**The biaxial strain in its plane at which Bi3Sb3Te6SeS2 (single layer) reaches the wanted band gap**

For Bi3Sb3Te6SeS2 (single layer), we want a band gap of 1.585 eV (within 0.010 eV) and ask which biaxial strain in its plane gives it. Calculations with GLLB-SC in GPAW were used to find out. Before these calculations, the crystal structures had been relaxed with LDA. Only the settings -1.6, -0.8, 0, +0.8 and +1.6 % were possible for the runs.

At 0 %, the result is 1.554 eV. This is too low, and one run cannot tell us which way to go, so we tried +1.6 % next. It gives 1.435 eV.

The direction was wrong. On the other side, at −0.8 %, the result is 1.614 eV. The target of 1.585 eV lies between the results for −0.8 % and 0 %, which are neighbouring settings, but neither result is within the tolerance. The closest one is −0.8 % with 1.614 eV. A straight line between the two results would reach the target at about −0.41 %.